**Matching a target volume per atom within a set of crystals that contain selenium**

To find a crystal with a volume per atom of 23.56 Å³ (tolerance 0.50 Å³) among 10 crystals that contain selenium, we calculated candidates individually with PBEsol in Quantum ESPRESSO 7.5.

The table below lists the known mean atomic mass of each candidate.

| candidate | mean atomic mass (u) |
|---|---|
| LiAlSe2 (R3m) | 48 |
| Ge3Te2Se (P-3m1) | 92 |
| Cd5SeS4 (R3m) | 77 |
| CaSeO4 (F-43m) | 31 |
| La2TiAlSe6 (Fm-3m) | 83 |
| HgPbSeS (Pmm2) | 130 |
| Mn2CrSe3 (Immm) | 66 |
| Mg5Te3Se2 (I-4m2) | 66 |
| Mg4CdSe3S2 (I-4m2) | 51 |
| LiTlSe2 (I-42d) | 92 |

Guided by earlier results for crystals that contain selenium, candidates were chosen on the basis that a higher mean atomic mass mostly goes with a larger volume per atom among them.

We began with Mn2CrSe3, whose volume per atom comes out as 18.06 Å³.

Being too low, the value calls for a higher mean atomic mass. For Ge3Te2Se, with 92 u, the result is 24.24 Å³.

Next, La2TiAlSe6 was chosen for its lower mean atomic mass of 83 u, since the previous value was too high. It yields 23.24 Å³.

The search among crystals stopped here, with the sought crystal identified after three runs.